Calculations with PET-MAD-S 1.6 in UPET are used to determine the biaxial strain in the (0001) plane at which the density of GaInSbAs (P3m1) equals 5.453 g/cm³, within 0.008 g/cm³. Calculations can be carried out at the following settings only: -1, -0.5, 0, +0.5 and +1 %.

The search is begun at 0 %, where 5.496 g/cm³ is found. It is known that stretching a crystal usually lowers its density. With the current value too high, the setting is therefore moved to +0.5 %, and 5.455 g/cm³ is obtained. Since this lies within the tolerance, no further run is needed.